A density of 12.009 g/cm³, within 0.300 g/cm³, is the target for a search among 11 crystals that contain platinum. Each candidate is calculated in turn with SevenNet-l3i5 in SevenNet 0.13.0. Each candidate is listed below with its known mean atomic mass.

```
candidate           mean atomic mass (u)
CuPt (P4/mmm)                     129.31
GaCuAgPt (Pmmm)                   109.05
MnFePt6 (P4/mmm)                  160.16
CoNiPt (P3m1)                     104.24
Pd4Pt2Si3 (Amm2)                  100.01
La9Pd5Pt (P1)                     131.82
AlCuAgPt (Pmmm)                    98.37
Rb2ZnPtCl6 (P-3m1)                 64.41
MnFeNi3Pt3 (P-4m2)                109.01
InCuAgPt (Pmmm)                   120.33
PtRu2 (P6_3/mmc)                  132.41
```

The choice is guided by earlier results for crystals that contain platinum, in which a higher mean atomic mass mostly came with a higher density.

1. A value of 15.169 g/cm³ is calculated for the first candidate, PtRu2.
2. With the result too high, GaCuAgPt is calculated next, as its mean atomic mass of 109.05 u is lower. The value obtained is 12.102 g/cm³.

This is the crystal that was looked for. The search is concluded after two runs.